The question addressed here is which pressure brings the lattice parameter a of Sb (R-3m) to 4.327 Å, to within 0.001 Å, and it is answered by a series of PBEsol calculations with VASP. Within the present set of calculations, the setting can take only the values 0, 0.5, 1 and 1.5 GPa, and values in between are not accessible.

A first calculation at 1.5 GPa gives a value of 4.298 Å. As the current result is too low and pressure usually shortens the lattice parameters, the search continues on the side this indicates, with 0.5 GPa. That run gives 4.317 Å. Fitting a straight line to the last two results suggests a setting of about -0.03 GPa. The run at 0 GPa, which is closest to this estimate, gives 4.327 Å. The target of 4.327 Å is thus met within the tolerance, which concludes the search.